Change in volume per atom across yttrium-doped crystals: locating a match

Which of 14 yttrium-doped crystals has a change in volume per atom of -0.746 %, within 0.100 %? Candidates are calculated one by one with PET-OMat-S in UPET 0.3.1.

Candidates and their distance to the site's neighbours, from earlier calculations:

```
candidate,crystal structure,defect,mean distance to neighbours (Å)
SrGe2PbO6,P4/mmm,"Y-doped, cell of 40 atoms",2.64
LaTiNO2,I2_12_12_1,"Y-doped, cell of 30 atoms",2.36
La2SO2,P-3m1,"Y-doped, cell of 30 atoms",2.30
La2Au5Pd5,P-3m1,"Y-doped, cell of 36 atoms",3.47
LaAu,Cmcm,"Y-doped, cell of 24 atoms",3.14
Hf3N2O3,Cmcm,"Y-doped, cell of 32 atoms",2.26
BaZrO3,I4/mcm,"Y-doped, cell of 40 atoms",2.23
ThTc2Si2,I4/mmm,"Y-doped, +1.6% biaxial strain in the (001) plane, cell of 25 atoms",3.29
SrTiO3,P4mm,"Y-doped, cell of 30 atoms",2.70
LuF3,P-3m1,"Y-doped, cell of 36 atoms",2.28
Sc2GaIn3N6,P4mm,"Y-doped, cell of 48 atoms",2.38
HfNbC2,Pmmm,"Y-doped, +0.8% biaxial strain in the (100) plane, cell of 32 atoms",2.36
TiO2,I4_1/amd,"Y-doped, cell of 54 atoms",2.18
Sc2O3,C2/m,"Y-doped, cell of 45 atoms",2.27
```

In earlier results on yttrium-doped crystals, distances to the site's neighbours and changes in volume per atom mostly move in opposite directions: a larger distance to the site's neighbours, a smaller change in volume per atom. That guides the choice. To begin, Y-doped ThTc2Si2 was calculated. It gives -0.278 %. The last result is above the target, so the search moves to a larger distance to the site's neighbours. Y-doped La2Au5Pd5, with 3.47 Å, gives -0.808 %. Done in two runs: this crystal is the one that was looked for.